**Searching crystals that contain lanthanum for a wanted formation energy**

The question is which of 8 crystals that contain lanthanum has a formation energy of -1.8347 eV/atom, to within 0.1000 eV/atom. To answer it, we calculate the formation energy candidate by candidate, using rev-vdW-DF2 in Quantum ESPRESSO.

The mean atomic mass is already known for every candidate. Here it is:

```
candidate    structure  mean atomic mass (u)
SrLaC12         P4/mmm                 26.48
Na2La2BiCl5     I4/mmm                 71.00
BaLaC12         P4/mmm                 30.03
La2GeI2           R-3m                120.85
LaGe2SbTe5        P3m1                115.99
Na2La2AsCl5     I4/mmm                 57.60
LaTeCl          P6_3mc                100.65
CaLaC12         P4/mmm                 23.08
```

We can use a trend seen in earlier results for crystals that contain lanthanum. Those with a higher mean atomic mass mostly have a lower formation energy, which tells us where to look. We start with CaLaC12. Its formation energy comes out as 1.4687 eV/atom. Since the result is too high, the next candidate should have a higher mean atomic mass. We take LaTeCl (100.65 u) and get -1.9608 eV/atom. The value is below the target. We move to a lower mean atomic mass and pick Na2La2BiCl5, with 71.00 u, which gives -1.7831 eV/atom. That is the crystal we wanted. The search ends here.